Using TASK in VASP 6.6.1, we calculate the median optical transition energy of 8 crystals of four elements one by one until a value of 5.50 eV, within 0.10 eV, is found. Prior to these calculations, the structures were relaxed with HSE06.

Values of the band gap are already available for all candidates from earlier calculations and are summarized in the following table.

| candidate | band gap (eV) |
|---|---|
| LaYAl2O6 (P4/mmm) | 4.51 |
| Mg4ZnHgAs4 (P3m1) | 1.05 |
| AlGaTeS2 (Pmm2) | 3.26 |
| MgBeGe2P4 (I-4) | 1.82 |
| Ti2SnPbO6 (I4mm) | 1.99 |
| AlGaTeS2 (Imm2) | 2.98 |
| CuBSeS (I2_12_12_1) | 2.18 |
| Ba2TaBiO6 (C2/m) | 3.47 |

In crystals of four elements, as earlier results show, those with a larger band gap mostly also have a higher median optical transition energy. The search is directed accordingly.

The search begins with Ti2SnPbO6. Its median optical transition energy is 7.59 eV. With the result above the target, we continue with Mg4ZnHgAs4, whose band gap is smaller at 1.05 eV. It gives 4.58 eV. The value falls short of the target, so we turn to a larger band gap and calculate MgBeGe2P4 (1.82 eV), which yields 5.46 eV. No further crystals need to be examined, since this one meets the target within the tolerance.